Using PBEsol in VASP 6.6.1, we seek the biaxial strain in the (001) plane for which the mean nearest-neighbour distance of Y2Sc3N5 (C2/m) comes to 2.2578 Å, allowing a tolerance of 0.0003 Å. Runs were possible at -1.5, -0.75, 0, +0.75 and +1.5 % and at no other settings, which limits the question to these points.

A first calculation at 0 % gives 2.2551 Å. The value so far was too low. Because stretching a crystal usually moves its atoms apart, the next run used +1.5 %, which gave 2.2587 Å. Because the target lies between the results for 0 % and +1.5 %, we place the next run at +0.75 %, which gives 2.2573 Å. Neither +0.75 % nor +1.5 % meets the target within the tolerance, even though these neighbouring settings give results on either side of 2.2578 Å. The smaller deviation belongs to +0.75 %, which gives 2.2573 Å, while a straight line between the two results reaches the target near +1.02 %.

For reference, the runs discussed so far are gathered below in the sequence in which they were performed.

\begin{tabular}{lr}
\hline
strain (\%) & mean nearest-neighbour distance (Å) \\
\hline
0 & 2.2551 \\
1.5 & 2.2587 \\
0.75 & 2.2573 \\
\hline
\end{tabular}